The aim is to find the biaxial strain in the (001) plane that brings the density of Pd3Sn (Cu3Au type) to 11.61 g/cm³, within 0.02 g/cm³. This is done by a sequence of calculations with TM in VASP. The settings open to calculation are restricted to -3, -2, -1 and 0 %.

At 0 %, the first run yields 11.51 g/cm³. The value obtained so far is too low. Since stretching a crystal usually lowers its density, the next run is made at −1 %, which gives 11.61 g/cm³. The tolerance is thereby met, and no further runs are needed.